Which shear strain between [0001] and [1-100] brings the minimum direct gap of Si3N4 (P31c) to 6.840 eV, give or take 0.008 eV? The calculations below, done with PBE0@PBE in GPAW, settle it. Structures came from an earlier relaxation with PBEsol. As for the grid, it covers 0, +1.8, +3.6 and +5.4 % and nothing in between, since no other settings could be run.

A first run at +3.6 % yields 6.783 eV.

To see which way to go from a value that is too low, a second run at 0 % is needed. It gives 6.870 eV.

Linearly, the last two runs point to about +1.2 %. I used +1.8 %, the nearest setting, and got 6.838 eV.

With that, the target is met within tolerance and no further runs are needed.